### BPO4 (I-4): reaching a target volume per atom by varying the strain along [110] under uniaxial stress

The volume per atom of BPO4 (I-4) depends on the strain along [110] under uniaxial stress. Which strain along [110] under uniaxial stress gives 10.396 Å³, within 0.009 Å³? r2SCAN calculations in the unnamed plane-wave code are used to find out. Runs are available only at -1.5, -1, -0.5 and 0 %.

At -1 %, the first run gives 10.423 Å³.

Current value: too high. It is known that stretching a crystal usually gives it more volume. That points to -1.5 %, which gives 10.380 Å³.

No setting meets the target. The target of 10.396 Å³ lies between the results for -1.5 % and -1 %, but neither is within the tolerance. The closest is -1.5 %, with 10.380 Å³. A straight line between the two results reaches 10.396 Å³ at about -1.31 %.